**Searching crystals that contain cadmium for a target band gap**

This search targets a band gap of 2.172 eV (within 0.060 eV) among 13 crystals that contain cadmium. I calculate candidates one by one with HSE06@PBE in GPAW 26.7.0. Before these calculations, I relaxed the crystal structures with a different method, PBEsol. I use the known mean atomic mass of the candidates, given below, to guide the search.

```
candidate,structure,mean atomic mass (u)
Cd5PbSe3S3,Cm,91.9
CdZnS2,P-4m2,60.5
CdPb2SeS2,P-3m1,111.7
ZnCd4S5,Cm,67.5
ZnCd3Te3S,R3m,102.2
MgCdSn2P4,I-4,62.3
MgCdSn2As4,I-4,84.2
MgZn4CdO6,R3,41.2
ZnCdHgS3,P3m1,79.1
Cd3SeS2,P31m,80.1
Cd4TeSeS2,Pm,90.0
ZnCd2S3,P3m1,64.4
MgZnCdO3,C2/m,41.7
```

For crystals that contain cadmium, earlier results indicate that the band gap is mostly smaller where the mean atomic mass is higher. This guides my choice.

The first candidate is ZnCd3Te3S, for which I obtain 1.440 eV. The result falls short of the target. I therefore choose ZnCdHgS3, whose mean atomic mass is lower at 79.1 u, and obtain 1.512 eV. Since the value is too low, the next candidate should have a lower mean atomic mass. I take CdZnS2 (60.5 u), which yields 2.509 eV. From a linear estimate based on the last two results, I expect the target near a mean atomic mass of 66.8 u. The nearest remaining candidate is ZnCd4S5, at 67.5 u, which yields 2.208 eV. I therefore take this crystal as the one I was looking for, since its result meets the target within the tolerance. In total I made four runs.